Adjusting biaxial strain in the (001) plane to reach a set strain normal to the plane for MgZn3Se3S (Pm)

Calculations with MACE-MPA-0 in MACE are used to find the biaxial strain in the (001) plane at which the strain normal to the plane of MgZn3Se3S (Pm) equals -2.571 % to within 0.200 %. The search is confined to -2, -1, +1 and +2 %, since runs are possible at these settings only.

Starting at +1 %, the result is -1.232 %. Status: the value is too high. It is known that a crystal that is stretched in a plane usually gets thinner across it. Setting +2 % lies on the side this indicates, and its result is -2.489 %. This is within tolerance of the target, and the search ends.